The question is which of 12 crystals of three elements has an elastic constant C33 of 74 GPa, within 10 GPa. The elastic constant C33 is calculated with PBEsol in Quantum ESPRESSO, one candidate at a time. From earlier calculations we already know the volume per atom of each candidate:

| candidate | structure | volume per atom (Å³) |
|---|---|---|
| GaHgO2 | P6_3/mmc | 13.018 |
| Ti2CO | R-3m | 9.776 |
| Cs3NbO8 | I-42m | 18.438 |
| Ca2PBr | R-3m | 26.128 |
| KCu4S3 | P4/mmm | 16.615 |
| AlPSe4 | I-4 | 25.351 |
| AlAgS2 | P3m1 | 17.876 |
| SrCa3O4 | R-3m | 14.335 |
| GaInN2 | P3m1 | 13.416 |
| PtWMo2 | P4/mmm | 15.168 |
| MgCdTe2 | P3m1 | 33.878 |
| SrWS4 | I4_1/a | 25.251 |

What helps in picking candidates is that, for crystals of three elements, earlier results mostly pair a larger volume per atom with a lower elastic constant C33.

The first candidate is GaHgO2, and its elastic constant C33 comes out at 306 GPa. That is too high, so the next candidate should have a larger volume per atom: SrWS4, with 25.251 Å³. It gives 49 GPa. To bring the value up, the next candidate needs a smaller volume per atom. That is Cs3NbO8, with 18.438 Å³, which gives 42 GPa. The result for Cs3NbO8 moved away from the target. The volume per atom is a guide here, not the whole story. To bring the value up, the next candidate needs a smaller volume per atom. That is KCu4S3, with 16.615 Å³, which gives 70 GPa. So this crystal is the one, found after four runs.